The question for NiPdO2 (R-3m) is at which biaxial strain in the (0001) plane its strain normal to the plane reaches 0.30 %, within 0.05 %. We answer it with r2SCAN+SOC calculations in the unnamed code. The calculations can only be run at the following settings: -1, -0.5, +0.5 and +1 %.

Our first run is at -1 %. It gives 0.54 %. As a crystal that is stretched in a plane usually gets thinner across it, and the present value is too high, the search moves towards -0.5 %. With this setting we obtain 0.27 %. This is within the tolerance of the target, so the search ends here.